How to find the biaxial strain in the (001) plane that gives Cu2Ag3Au3 (P-4m2) a wanted density

Using PBE in VASP, we calculate the density of Cu2Ag3Au3 (P-4m2) at several settings of the biaxial strain in the (001) plane, looking for the one that gives 13.11 g/cm³ within 0.02 g/cm³. Runs are available at -3, -1.5, 0, +1.5 and +3 % and at no other settings.

To begin, we try -3 %. The result is 13.37 g/cm³.

Our current value is too high. Because stretching a crystal usually lowers its density, the next run uses -1.5 %, and the result is 13.25 g/cm³.

The straight line through our last two points crosses the target near +0.3 %. Running at 0 %, the closest setting, gives 13.12 g/cm³.

We are now close enough to the target of 13.11 g/cm³, and the search is complete after three runs.